## Band gap of Zn4Si2GeSnN8 (P1) as a function of biaxial strain in the (001) plane

This record follows a search for the biaxial strain in the (001) plane that brings the band gap of Zn4Si2GeSnN8 (P1) to 2.01 eV, within 0.01 eV. All runs used PBE in GPAW 26.7.0. Calculations are available only at the following settings: -3, -2, -1 and 0 %.

At −3 %, the first run gives 2.16 eV. With the first run at the edge of the range and its value too high, there is just one direction left. We continue with −2 % and obtain 2.10 eV. The step helped but did not reach the target, so we continue in the same direction to 0 %. The result is 1.90 eV. The last two runs, joined by a straight line, point to about −1.1 %. The nearest available setting is −1 %. It gives 2.01 eV. This meets the target within the tolerance. In total the search took four runs.